**A search over the biaxial strain in the (010) plane for a wanted volume per atom of TiWO5 (Amm2)**

At which biaxial strain in the (010) plane does the volume per atom of TiWO5 (Amm2) reach 12.912 Å³, within 0.030 Å³? This is answered by calculations with r2SCAN in the unnamed code. We can perform runs at -1.2, 0, +1.2 and +2.4 %, but at no other settings.

Starting at −1.2 %, the result is 12.684 Å³. The value so far is too low. Since stretching a crystal usually gives it more volume, the next run moves to +1.2 %, which gives 13.132 Å³. From the last two results a linear estimate of 0.0 % follows. The nearest available setting to this is 0 %, which gives 12.907 Å³. With this the target of 12.912 Å³ is met within the tolerance, and the search is complete.

To close the protocol, the runs are listed below in the same order in which they were made.

<table>
<tr><th>strain (%)</th><th>volume per atom (Å³)</th></tr>
<tr><td>−1.2</td><td>12.684</td></tr>
<tr><td>1.2</td><td>13.132</td></tr>
<tr><td>0</td><td>12.907</td></tr>
</table>